The aim is to find which of 14 single layers has an in-plane Young's modulus of 33.9 N/m, within 2.0 N/m. The in-plane Young's modulus is calculated for one candidate at a time with PET-OMat-S in UPET 0.3.1. From earlier calculations, the mean nearest-neighbour distance of each candidate is known. The values are given in the following table.

```
candidate,mean nearest-neighbour distance (Å)
P,2.2282
SiSnCS,2.0157
Li3Ga2FeS6,2.3426
AlBP2,1.9726
CrSe2,2.4928
SrBi2Te4,3.1873
GeSb2Se4,2.7907
SiPbCS,2.0427
SiGeCS,1.9733
ZnCl2,2.4907
PbI2,3.2764
GeSe,2.5371
WS2,2.4200
PtSe2,2.5294
```

Among single layers, a larger mean nearest-neighbour distance has mostly gone together with a lower in-plane Young's modulus in earlier results, and the choice was made accordingly.

Starting with SiPbCS, the calculated in-plane Young's modulus is 53.0 N/m.

The value exceeds the target. Next is Li3Ga2FeS6, whose mean nearest-neighbour distance is larger, at 2.3426 Å. The result is 32.9 N/m.

This crystal is therefore the one that was looked for.